### Choosing from crystals that contain lead on the basis of maximum zone-centre phonon frequency without LO shift

Among 9 crystals that contain lead, one is sought whose maximum zone-centre phonon frequency without LO shift lies within 20.0 cm⁻¹ of 647.1 cm⁻¹. The maximum zone-centre phonon frequency without LO shift is obtained candidate by candidate from PBE calculations in the unnamed plane-wave code. The bulk modulus of each candidate is known from earlier calculations and is listed below.

```
candidate                  bulk modulus (GPa)
Sn2PbTe2Se (P3m1)                        31.3
Pb4TeSeS2 (R3m)                          47.0
Si4PbC5 (R3m)                           176.6
PbGeO3 (R32)                            127.1
CdPbTe2 (R-3m)                           42.5
Ge2Pb3C (P3m1)                           41.6
MgPb4Te2Se3 (R3m)                        45.0
PbZrO3 (cubic perovskite)               155.9
GeSnPbC (Pmm2)                           52.5
```

Earlier results for crystals that contain lead show that those with a higher bulk modulus mostly have a higher maximum zone-centre phonon frequency without LO shift. This guides the choice of candidate.

The search begins with Ge2Pb3C, which gives 425.9 cm⁻¹.

The result falls short of the target. The next candidate is therefore GeSnPbC, whose bulk modulus is higher at 52.5 GPa, and it yields 511.6 cm⁻¹.

The value lies below the target, so PbGeO3, whose bulk modulus of 127.1 GPa is higher, is calculated next, giving 650.2 cm⁻¹.

This crystal meets the target within the tolerance and is the one sought, found after three runs.